Finding the biaxial strain in the (001) plane at which GeSnSb4Te8 (Cm) reaches a set strain normal to the plane

Calculations with PET-OMat-S+D3(BJ) in UPET 0.3.1 determine at which biaxial strain in the (001) plane the strain normal to the plane of GeSnSb4Te8 (Cm) reaches −0.8 %, to within 0.1 %. The accessible settings are limited to -2.4, -1.2, +1.2 and +2.4 %.

At +2.4 %, the first run yields −1.7 %.

So far the result is too low. Because a crystal that is stretched in a plane usually gets thinner across it, the search moves to +1.2 %. The result there is −0.8 %. That result meets the target of −0.8 % within the tolerance. The search stops after two runs.